Which of the crystals of four elements has the wanted maximum zone-centre phonon frequency without LO shift

Problem: which of 10 crystals of four elements has a maximum zone-centre phonon frequency without LO shift of 381.74 cm⁻¹, to within 20.00 cm⁻¹? We calculate the maximum zone-centre phonon frequency without LO shift with MACE-MPA-0+D3(BJ) in MACE 0.3.16, one candidate at a time. The following table gives the known mean atomic mass of each candidate.

```
candidate	structure	mean atomic mass (u)
Sb3AsTe4Se2	R3m	111
Ga2InSb2As	Cm	95
WMoTe2S2	P-6m2	100
TiPbSeO2	P4/mmm	73
BaSn2PbO6	Amm2	68
BaSrPt2O6	P-6m2	71
W2Mo2SeS7	P3m1	72
Mo4Te2SeS5	Cm	73
Cs2Zn3SeN2	P6/mmm	71
CsLuS2O8	C2/m	42
```

Among crystals of four elements, a higher mean atomic mass has so far mostly gone with a lower maximum zone-centre phonon frequency without LO shift. This guides the choice of the next candidate. For BaSrPt2O6, the first crystal we calculate, the maximum zone-centre phonon frequency without LO shift is 592.13 cm⁻¹. That is too high, so the next candidate has a higher mean atomic mass: WMoTe2S2, with 100 u. It gives 403.81 cm⁻¹. The value exceeds the target, so Sb3AsTe4Se2, with a higher mean atomic mass of 111 u, comes next and gives 186.00 cm⁻¹. So the search finds nothing. Taken together, the results and the search rule say the mean atomic mass of the wanted crystal should lie between 100 u and 111 u. When we check the candidates still left, none lies in that range. For the record, the best result was 403.81 cm⁻¹, for WMoTe2S2.